The question is which of 11 crystals that contain strontium has a formation energy of −1.41 eV/atom, within 0.10 eV/atom. I calculated the formation energy for one candidate at a time, with PBEsol in VASP 6.6.1.

Here is the volume per atom of each candidate, taken from earlier calculations.

| candidate | structure | volume per atom (Å³) |
|---|---|---|
| SrCaNb2O6 | I-42m | 12.553 |
| SrCaZnN2 | Cmcm | 17.245 |
| Sr4ZrHfSn2O12 | I4/m | 13.468 |
| Sr2TiFeO6 | P4/mmm | 11.245 |
| SrTi2PbO6 | P4mm | 12.093 |
| SrMnIn2 | P4/nmm | 27.375 |
| Sr3Cu2PbO6 | P-1 | 14.414 |
| Sr2NbSbO6 | I4/m | 14.138 |
| Sr2Si | Pnma | 32.083 |
| Sr2Nb2O7 | Cmc2_1 | 13.729 |
| SrTaSe2 | P-6m2 | 25.620 |

For crystals that contain strontium, earlier results link the two properties. Those with a larger volume per atom mostly have a higher formation energy. I picked candidates on that basis. SrTi2PbO6 came first. Its formation energy is −2.85 eV/atom. Too low, so I picked SrCaZnN2, whose volume per atom is larger at 17.245 Å³. Its result is −0.71 eV/atom. Joining the last two results with a straight line, the target falls at a volume per atom of about 15.560 Å³. Of the remaining crystals, Sr3Cu2PbO6 is closest, at 14.414 Å³. It gives −1.87 eV/atom. The short answer is that the search found nothing. In total it took three runs. Based on what we computed and on the search rule, the volume per atom we need lies between 14.414 Å³ and 17.245 Å³. I went through the candidates we had not tried yet. None of them has a volume per atom in that range. The best we got was −1.87 eV/atom, for Sr3Cu2PbO6.